# Screening of crystals that contain strontium for a target maximum zone-centre phonon frequency without LO shift

The aim of this search is to identify, among 11 crystals that contain strontium, one whose maximum zone-centre phonon frequency without LO shift equals 182 cm⁻¹ to within 30 cm⁻¹. Each candidate was calculated individually with VASP 6.6.1 at the LDA level.

The following table lists, for each candidate, the bulk modulus established in earlier calculations.

| candidate | structure | bulk modulus (GPa) |
|---|---|---|
| SrSe | rock salt | 50.06 |
| SrCaS2 | R-3m | 62.56 |
| SrTi2PbO6 | Fm-3m | 203.48 |
| SrS | rock salt | 58.42 |
| Sr2HfTiO6 | P4mm | 173.39 |
| BaSrZr2O6 | Fm-3m | 175.76 |
| SrTiO3 | cubic perovskite | 200.58 |
| SrZr2PbO6 | Pmm2 | 147.28 |
| SrHg | CsCl type | 39.05 |
| SrCaO2 | R-3m | 114.57 |
| BaSrZrTiO6 | Pmm2 | 162.78 |

Among crystals that contain strontium, a higher bulk modulus has in earlier results mostly gone with a higher maximum zone-centre phonon frequency without LO shift. The selection of candidates was guided accordingly.

1. Starting with BaSrZr2O6, the calculated maximum zone-centre phonon frequency without LO shift is 844 cm⁻¹.
2. The value lies above the target. The next candidate, SrHg, has a lower bulk modulus of 39.05 GPa and yields 96 cm⁻¹.
3. From the last two results, a linear estimate gives a bulk modulus of approximately 54.77 GPa. Among the candidates not yet calculated, SrS (58.42 GPa) is nearest, and its value is 194 cm⁻¹.

The search thus ends with this crystal, whose value agrees with the target of 182 cm⁻¹ within the tolerance.